## Worked exercise: searching crystals that contain germanium for a given minimum direct gap

We are given 12 crystals that contain germanium. We look for one whose minimum direct gap equals 0.522 eV to within 0.080 eV. Each candidate is calculated separately with r2SCAN in VASP. Before these calculations, all structures had been relaxed with rev-vdW-DF2. We already have the mean atomic mass for each crystal. It is shown in the table.

```
candidate,structure,mean atomic mass (u)
GeSb2Te4,R-3m,118.1
Ge2Sn2Se3S,Pm,81.5
GeSe2,I-42d,76.9
GePbP2,R3m,85.4
GeSiO3,R-3,29.7
GePb7O8,Cm,103.2
GeBiSb3Te7,P3m1,128.3
Ge2Sn2Te3Se,Pm,105.6
GeSb2Te2S2,R3m,90.8
MgGe2Sn3O6,P4mm,51.8
Sc2Ge2O5,P-3m1,35.0
GeBi2Te3Se,R3m,136.1
```

Earlier results give us a guide for crystals that contain germanium. In them, the mean atomic mass and the minimum direct gap mostly move in opposite directions. So a higher mean atomic mass points to a smaller minimum direct gap. The first candidate is GeSb2Te4. Its minimum direct gap comes out as 0.239 eV. This is too low. So we choose a crystal with a lower mean atomic mass: Ge2Sn2Te3Se, with 105.6 u. It gives 0.560 eV. The result agrees with the target 0.522 eV within the tolerance. The search ends with this crystal after two runs.